# Search for the share of In replaced by Al at which InSe (rock salt) reaches a target mean nearest-neighbour distance

It is to be determined at which share of In replaced by Al the mean nearest-neighbour distance of InSe (rock salt) reaches 2.8269 Å, within 0.0100 Å. This is answered by calculations with HSE06 in the unnamed code. Runs are restricted to the settings 0, 25, 50, 75 and 100 %.

The first run is made at 25 % and gives 2.8816 Å. Because a single run gives no indication of how the setting should be changed to lower the value, a second run is performed at 0 %. The result is 2.9266 Å.

The last two runs are joined by a straight line, which meets the target at roughly 55 %. A run at 50 %, the nearest available setting, yields 2.8268 Å. This result is accepted as within the tolerance, and the search is concluded.